### Share of B replaced by Al and the mean nearest-neighbour distance of BN (single layer)

Calculations with LDA in CP2K were used to find at which share of B replaced by Al the mean nearest-neighbour distance of BN (single layer) came to 1.595 Å, within 0.020 Å. The calculations could be set up only at the following settings: 0, 25, 50, 75 and 100 %.

The search began at 100 %, which gave 1.779 Å. Because the first run had already used an extreme setting and its value was too high, the search could only move in one direction. The next run used 50 %, which gave 1.524 Å. From the last two runs, a linear estimate placed the target near 64 %. The closest setting that could be used was 75 %, where the value was 1.605 Å. This met the target within the tolerance. In all, three runs were made.

All runs described above are listed below in the order in which they were carried out.

```
share replaced (%)  mean nearest-neighbour distance (Å)
100                                               1.779
50                                                1.524
75                                                1.605
```